**Finding the biaxial strain in the (100) plane that gives Zr2Ti2NbN5 (Immm) a chosen density**

Calculations with PBEsol in VASP seek the biaxial strain in the (100) plane at which the density of Zr2Ti2NbN5 (Immm) equals 6.652 g/cm³, within 0.020 g/cm³. Runs can be made at -1.5, 0, +1.5 and +3 % only.

The first run, at 0 %, gives 6.909 g/cm³.

The result so far was too high. Since stretching a crystal usually lowers its density, the next run used +3 %. It gave 6.642 g/cm³. This is close enough to the target. The search took two runs in all.